Among 10 crystals that contain platinum, we look for one whose mean nearest-neighbour distance lies within 0.0300 Å of 1.9225 Å. The calculations use VASP at the PBE level, one candidate at a time. The candidates, with their known values of mean atomic mass, are as follows.

```
candidate     structure  mean atomic mass (u)
FeCoPt             P3m1                103.29
CrPtO2             C2/m                 69.77
Co4NiPdPt2O8       C2/m                 57.44
TiPt2IrSi4           Pm                 92.82
Fe6NiPt          P4/mmm                 73.61
CoPtTe2            R-3m                127.30
Al8Cu2PtIr         C222                 60.85
CoNi2Pt            P4mm                 92.85
CaPt5            P6/mmm                169.25
PtMo          CsCl type                145.52
```

Among crystals that contain platinum, a higher mean atomic mass has mostly gone with a larger mean nearest-neighbour distance in earlier results. The search uses this to decide which candidate to try.

First, CaPt5 is calculated, giving 2.7660 Å. Too high. The next choice is Co4NiPdPt2O8, whose mean atomic mass of 57.44 u is lower, and it yields 1.9199 Å. The value is close enough to 1.9225 Å, so this is the crystal required.